Among 10 crystals of space group Pmm2, we seek one with an effective electron mass of 1.06 mₑ within 0.07 mₑ. The effective electron mass is calculated for one candidate at a time with GLLB-SC in GPAW. The geometries used here were obtained from an earlier relaxation with r2SCAN.

Previously calculated values of the band gap are available for all candidates and are reported in the table that follows.

| candidate | band gap (eV) |
|---|---|
| HgPbSeS | 0.96 |
| CdPbSeS | 1.88 |
| Sr2ZrTiO6 | 4.60 |
| Al3InAs2P2 | 2.11 |
| B4SbAsP2 | 1.03 |
| Ba3ZrTi2O9 | 4.25 |
| TaVO5 | 2.19 |
| ZnPbSeS | 1.15 |
| BeCdSeS | 2.76 |
| Zn3CdTeSe2S | 1.63 |

As earlier results for crystals of space group Pmm2 show, candidates whose band gap is larger usually have an effective electron mass that is larger as well. The search is steered by this trend.

Calculation of the effective electron mass of Sr2ZrTiO6, the first candidate, gives 1.88 mₑ. With the result too high, BeCdSeS is selected for its smaller band gap (2.76 eV). Its calculated value is 0.22 mₑ. With the result too low, Ba3ZrTi2O9 is selected for its larger band gap (4.25 eV). Its calculated value is 1.09 mₑ. This crystal is therefore the one sought, and the search ends after three runs.